One candidate at a time, the density of 10 crystals with the zinc-blende structure is calculated with HISS in the unnamed plane-wave code until one comes to 3.98 g/cm³, within 0.10 g/cm³.

The table below lists the mean atomic mass already known for each candidate.

| candidate | mean atomic mass (u) |
|---|---|
| BN | 12 |
| MnN | 34 |
| InBi | 162 |
| ZnS | 49 |
| InSb | 118 |
| MgTe | 76 |
| CoN | 36 |
| SiGe | 50 |
| GeSn | 96 |
| HgTe | 164 |

For crystals with the zinc-blende structure, previous results link a higher mean atomic mass to a higher density in most cases, which informs the next choice.

The first candidate is InBi, with a calculated density of 7.17 g/cm³.

This is too high, so the next candidate has a lower mean atomic mass: SiGe, with 50 u. It gives 3.98 g/cm³.

This is the crystal that was looked for, after two runs.